### A survey of crystals that contain tin for a prescribed band gap

The aim here is to identify, among 16 crystals that contain tin, a crystal whose band gap equals 1.29 eV within 0.10 eV. Candidates are calculated one after another with PBE in GPAW 26.7.0. The mean nearest-neighbour distance of each candidate is known from earlier calculations and is listed below.

\begin{tabular}{lr}
\hline
candidate & mean nearest-neighbour distance (Å) \\
\hline
Ge3SnTe3Se (Cm) & 2.8195 \\
Cd3Pt3Sn2 (Pmm2) & 2.7304 \\
ZrSn3O8 (I-42m) & 2.0316 \\
K2SnCl6 (P4/mnc) & 2.6573 \\
Zr3Sn3N8 (R-3m) & 2.1222 \\
LuMn6Ge2Sn4 (P6/mmm) & 2.6395 \\
SiGe6Sn (Pm) & 2.4897 \\
Cu2ZnSnS4 (I-42m) & 2.3463 \\
Zr3SnO8 (I-42m) & 2.0448 \\
Ba2TiSnO6 (Amm2) & 2.1430 \\
ScGe4Sn3 (Pm-3m) & 2.8757 \\
SiSn6O8 (P6\_3mc) & 1.9569 \\
Sn2O3 (P2\_1/c) & 2.1007 \\
Si2SnO6 (C2/c) & 1.6826 \\
BaFeSnTe4 (I-4) & 2.7805 \\
Ca2ZrSnO6 (P4/mmm) & 2.2012 \\
\hline
\end{tabular}

In earlier results for crystals that contain tin, the mean nearest-neighbour distance and the band gap mostly move in opposite directions, those with a larger mean nearest-neighbour distance having a smaller band gap. This serves as a guide to the choice. For LuMn6Ge2Sn4, the first candidate, the calculation yields 0.00 eV. This result is too low, so a crystal with a smaller mean nearest-neighbour distance is taken next: Cu2ZnSnS4, with a mean nearest-neighbour distance of 2.3463 Å. It gives 0.00 eV. The result lies below the target. A candidate with a smaller mean nearest-neighbour distance is therefore selected, namely SiSn6O8, at 1.9569 Å, and its calculation yields 1.90 eV. Drawing a straight line through the two most recent results, the target corresponds to a mean nearest-neighbour distance of approximately 2.0819 Å. The closest remaining candidate is Sn2O3, at 2.1007 Å, which gives 1.25 eV. This identifies the crystal sought, and the search concludes after four runs.